The aim is the pressure at which PdTe2 (CdI2 type) has a volume per atom of 23.359 Å³, to within 0.060 Å³. Calculations use PBEsol in VASP. The choice is limited to 0, 0.5, 1 and 2 GPa, since calculations are possible at these settings and at no others.

First, 0 GPa: the run gives 23.894 Å³. It is known that pressure lowers the volume per atom. Because the current value is too high, the next run used 0.5 GPa and obtained 23.722 Å³.

The last two runs, joined by a straight line, point to about 1.56 GPa. At 2 GPa, the nearest available setting, the result is 23.248 Å³. The results at 0.5 GPa and 2 GPa bracket the target. A run at 1 GPa gives 23.558 Å³. No available setting meets the tolerance. The target of 23.359 Å³ falls between the results of the adjacent settings 1 GPa and 2 GPa, with 2 GPa the closer at 23.248 Å³. By linear interpolation the target would be reached at about 1.64 GPa.